For ZnCdO2 (P-4m2), we look for the biaxial strain in the (001) plane giving a volume per atom of 13.958 Å³, accepting results within 0.010 Å³. The calculations use PBEsol in VASP. The permitted settings are fixed at -2.4, -1.2, 0, +1.2 and +2.4 %, and no other values can be requested.

At 0 %, the initial run yields 13.894 Å³. At this point the result is too low. It is known that stretching a crystal usually gives it more volume, so the search moves to +1.2 %, obtaining 13.957 Å³. This lies within the tolerance, so the search ends.